Screening films that contain cobalt for a given maximum atomic spin moment

Search over 8 films that contain cobalt for a maximum atomic spin moment of 0.938 μB, within 0.070 μB. Method: LDA. Program: Quantum ESPRESSO. One candidate per run. Structures were relaxed with PBEsol before these calculations. Known density of states near the Fermi level, taken from earlier calculations, per candidate:

\begin{tabular}{lrrr}
\hline
candidate & crystal structure & film & DOS within 0.2 eV of the Fermi level (states/eV per atom) \\
\hline
AlCo2Pt(100) & I4/mmm & 9.1 Å & 1.24 \\
FeCo(110) & CsCl type & 9.9 Å & 0.71 \\
Al2CoCu(110) & P4/mmm & 10.1 Å & 0.59 \\
Co2Ni(0001) & CdI2 type & 6.0 Å & 1.36 \\
CaCo2As2(101) & – & 7 Å, As at the surface & 0.58 \\
CoNiCu(0001) & – & 12 Å, Cu at the surface & 1.04 \\
CoCuSi(110) & – & 8 Å, Cu at the surface & 0.79 \\
CoNi2(0001) & – & 12 Å, Ni at the surface & 1.31 \\
\hline
\end{tabular}

In earlier data on films that contain cobalt, candidates whose density of states near the Fermi level is higher mostly also have a maximum atomic spin moment that is larger. The next pick relies on this.

Starting with CoNi2(0001) gives a maximum atomic spin moment of 1.750 μB. Too high, so the search moves to a lower density of states near the Fermi level. CoNiCu(0001) has 1.04 states/eV per atom and gives 1.627 μB. The result is above the target. CoCuSi(110) has a lower density of states near the Fermi level (0.79 states/eV per atom) and is tried next. It gives 0.001 μB. No match found. Going by the results so far and the search rule, the wanted crystal should have a density of states near the Fermi level from 0.79 states/eV per atom to 1.04 states/eV per atom. No untried candidate has a density of states near the Fermi level in this range. The closest result was 1.627 μB, for CoNiCu(0001).